The task is to find, among 12 crystals that contain manganese, one whose density equals 3.65 g/cm³ within 0.20 g/cm³. Calculations with PBEsol in GPAW 26.7.0 are done one candidate at a time.

Each candidate is listed with its mean atomic mass, which is known beforehand.

| candidate | mean atomic mass (u) |
|---|---|
| MnFeNi2 (Pmmm) | 57.0 |
| MnCuCl4 (Cmmm) | 43.4 |
| CaMn2S3 (P-3m1) | 41.0 |
| Cs3MnBr5 (I4/mcm) | 94.8 |
| BaMnPd2 (P4/mmm) | 101.3 |
| CaMnCoP2 (I-4m2) | 43.2 |
| MnBe2 (P6_3/mmc) | 24.3 |
| Mn2FeP6C6 (P-31m) | 28.2 |
| MnTeSe (P2_1/c) | 87.2 |
| MnCdS2 (P-3m1) | 57.9 |
| MnNiRhSn (F-43m) | 83.8 |
| MnCoRu2Ge2 (P3m1) | 76.9 |

The choice is guided by a trend. For crystals that contain manganese, those with a higher mean atomic mass mostly show a higher density.

The first candidate is CaMnCoP2. Its density comes out as 5.08 g/cm³. The result lies above the target. We therefore turn to a crystal with a lower mean atomic mass: Mn2FeP6C6, at 28.2 u. Its value is 2.81 g/cm³. On a linear estimate, the target corresponds to a mean atomic mass of about 33.8 u. The nearest remaining candidate is CaMn2S3, with a mean atomic mass of 41.0 u. It yields 3.75 g/cm³. The result matches the target of 3.65 g/cm³. This crystal is the one sought.